**Finding the biaxial strain in the (001) plane that gives BP (zinc blende) a target band gap**

We look for the biaxial strain in the (001) plane at which BP (zinc blende) has a band gap of 1.10 eV, within 0.02 eV, and run r2SCAN+D3(BJ)-ATM calculations in the unnamed code to find it. The data set contains runs at 0, +0.75, +1.5 and +2.25 % only.

A first run at 0 % returns 1.40 eV.

A value that is too high at the outermost setting leaves only one direction open. The search therefore tries +1.5 % next and obtains 1.10 eV.

The result is close enough to the target, and no further run is needed.